# Strain along [100] under uniaxial stress as a means of setting the maximum atomic spin moment of CoIr3Ru2 (Amm2)

The aim is to determine the strain along [100] under uniaxial stress for which CoIr3Ru2 (Amm2) attains a maximum atomic spin moment of 0.912 μB, within a tolerance of 0.006 μB. The calculations are carried out in VASP with PBEsol. Calculations are available only at the following settings: -2, -1, 0, +1 and +2 %.

Starting at 0 %, the value obtained is 0.842 μB. The result lies below the target. To establish the direction of the trend, a second run is performed at +1 %, with the result 0.874 μB. From the last two runs, a linear estimate puts the target at about +2.2 %. Of the settings available, +2 % lies closest, and there the result is 0.915 μB. This value meets the target of 0.912 μB within the tolerance, which concludes the search.